Calculations with PBE in GPAW 26.7.0 were used to find the biaxial strain in its plane at which MgCdCl4 (single layer) has a film height of 2.844 Å, within 0.006 Å. The calculations are limited to 0, +0.8, +1.6 and +3.2 %.

The first run, at +1.6 %, gave 2.793 Å. Since one run alone gives no direction and the value was too low, a second run followed at +0.8 %. It yielded 2.824 Å. A straight line through the last two runs reaches the target at about +0.28 %. The nearest available setting is 0 %, which gave 2.856 Å. The search ends without a suitable setting. The neighbouring settings 0 % and +0.8 % bracket the target of 2.844 Å. Both results lie outside the tolerance. The nearer result is 2.856 Å, obtained at 0 %. Linear interpolation places the target at about +0.30 %.